**A survey of crystals that contain tungsten in pursuit of a target mean nearest-neighbour distance**

Here, 13 crystals that contain tungsten are candidates for a mean nearest-neighbour distance of 1.83 Å, with a tolerance of 0.03 Å. Their mean nearest-neighbour distances are calculated singly with PBEsol, run in VASP 6.6.1, until one fits.

As a guide, the following table gives the mean atomic mass of each crystal, already known.

| candidate | structure | mean atomic mass (u) |
|---|---|---|
| TiWCN | Cm | 64.4 |
| Ta2W2Si7Ge | Pm | 83.2 |
| WGeO4 | R-3m | 53.4 |
| NbV2WGe8 | Pmmm | 80.0 |
| TiRuWMoO8 | Pm | 46.4 |
| VWO4 | Pc | 49.8 |
| WSi3O8 | Cmmm | 33.0 |
| Rb2WCl6 | Fm-3m | 63.1 |
| W2Mo3 | Fmmm | 131.1 |
| Sr2MgWO6 | I4/m | 47.9 |
| Pt2WSi3 | Pmc2_1 | 109.7 |
| CoNiPtW | Pmmm | 124.1 |
| VW2CN2 | P3m1 | 76.4 |

Earlier results for crystals that contain tungsten show that those with a higher mean atomic mass mostly also have a larger mean nearest-neighbour distance, and this guides the choice among the candidates.

For Rb2WCl6, the first crystal examined, the result is 2.61 Å.

The last result lies above the target, which points to a crystal with a lower mean atomic mass. WSi3O8, at 33.0 u, produces 1.81 Å.

This is the crystal the search was meant to find, and it took two runs to reach it.